Among 12 crystals of space group P4/mmm, one is sought whose maximum zone-centre phonon frequency without LO shift lies within 20.00 cm⁻¹ of 326.97 cm⁻¹. Each candidate is calculated in turn with PBEsol in VASP.

For each candidate, the volume per atom is already available from previous calculations, as follows.

| candidate | volume per atom (Å³) |
|---|---|
| TaAlCo2 | 12.466 |
| TiTa3C4 | 10.739 |
| K3BaSe2I | 41.670 |
| Sr2ZrHfO6 | 13.933 |
| Ta3NbC4 | 10.974 |
| BaSrHfTiO6 | 13.185 |
| TiAl2Rh | 14.546 |
| SrCuO2 | 13.015 |
| CoNi2Pt3 | 12.863 |
| In2CoNi | 14.778 |
| Ti2RuMo | 14.671 |
| Ti2NiMo | 14.222 |

Earlier work on crystals of space group P4/mmm shows that a larger volume per atom is mostly found together with a lower maximum zone-centre phonon frequency without LO shift, and this is used to direct the search. Candidate 1: Ta3NbC4. Result: 655.73 cm⁻¹. Since the value lies above the target, In2CoNi is chosen for its larger volume per atom of 14.778 Å³. Its result is 196.88 cm⁻¹. Estimate (straight line through the last two results): volume per atom about 13.700 Å³. Nearest remaining: Sr2ZrHfO6 (13.933 Å³). Result: 793.46 cm⁻¹. Too high. Moving to a larger volume per atom, the search takes Ti2RuMo, whose volume per atom is 14.671 Å³, and obtains 331.60 cm⁻¹. The crystal sought has thus been found, and the search is complete.